Problem: at which biaxial strain in the (001) plane does the density of LaNiSi (I4_1md) reach 6.525 g/cm³, within 0.010 g/cm³? Calculations with PBEsol in VASP answer this. The set of settings for which results can be obtained is limited to -4.5, -3, -1.5 and 0 %.

The first run, at −4.5 %, gives 6.590 g/cm³. The current result is too high. It is known that stretching a crystal usually lowers its density. The search therefore moves to −1.5 %, which yields 6.433 g/cm³. A line through the last two points meets the target at about −3.3 %. The run at −3 %, the nearest setting, yields 6.522 g/cm³. This meets the target 6.525 g/cm³ within the tolerance. The search ends, having taken three runs.